At which share of Mg replaced by Ti does the longitudinal speed of sound of MgB2 (P6/mmm) reach 11.304 km/s, within 0.040 km/s? Calculations with PBEsol in VASP answer this. Results can be obtained at 0, 25, 50, 75 and 100 % only.

The first run is at 0 % and gives 10.931 km/s. At the extreme setting of the first run, the value is too low. This leaves settings on one side only. The search moves to 25 %. It gives 10.985 km/s.

The last step went the right way, but not far enough. The next run goes further, to 75 %. It gives 11.556 km/s. Joined by a straight line, the last two runs reach the target at about 53 %. So the next run is at 50 %, the nearest setting available. It gives 11.294 km/s. This meets the target of 11.304 km/s. The search took four runs.

The following table gives all runs in sequence.

| share replaced (%) | longitudinal speed of sound (km/s) |
|---|---|
| 0 | 10.931 |
| 25 | 10.985 |
| 75 | 11.556 |
| 50 | 11.294 |